## Finding a crystal with a chosen density among crystals of the WC type

Calculations with revPBE in GPAW are made for one candidate after another, to find which of 9 crystals of the WC type has a density of 4.48 g/cm³ within 0.40 g/cm³. The table below gives the known mean atomic mass of every candidate.

| candidate | mean atomic mass (u) |
|---|---|
| YTe | 108.3 |
| TaN | 97.5 |
| NbP | 61.9 |
| RuRe | 143.6 |
| AlCo | 43.0 |
| AlPt | 111.0 |
| VAl | 39.0 |
| AlRu | 64.0 |
| HfS | 105.3 |

Previous calculations on crystals of the WC type show a tendency for the density to be higher when the mean atomic mass is higher, and this informs the selection.

The calculation for HfS, the first candidate, gives a density of 9.97 g/cm³. As the value is above the target, NbP is tried next, having a lower mean atomic mass (61.9 u). It yields 6.36 g/cm³. The last two results, joined by a straight line, point to a mean atomic mass near 39.3 u. The closest remaining candidate, VAl (39.0 u), gives 4.37 g/cm³. This lies within the tolerance of the target, and the crystal is the one looked for. The search ends after three runs.